Among 10 crystals of space group C2/m, we look for one with a density of 9.333 g/cm³, to within 0.600 g/cm³. Candidates are calculated one after another with EAM in LAMMPS 22 Jul 2025. The following table lists the mean atomic mass of the candidates, which is known beforehand.

```
candidate  mean atomic mass (u)
Al2CuAg2                     67
TaPt5                       193
Cu2AgPt                     108
Al7Cu                        32
CoCu                         61
TiAg                         78
Au2PdPt12                   189
Ti2CuMo9                     85
CoNi6Pt7                    127
AlNi                         43
```

In earlier results for crystals of space group C2/m, the mean atomic mass and the density mostly rise together: a higher mean atomic mass, a higher density. This trend guides the search among the candidates.

First candidate: Al7Cu, with 3.534 g/cm³. To raise the result, Ti2CuMo9 is taken next, with a higher mean atomic mass of 85 u. It gives 8.999 g/cm³. This is the crystal that was looked for. The search took two runs.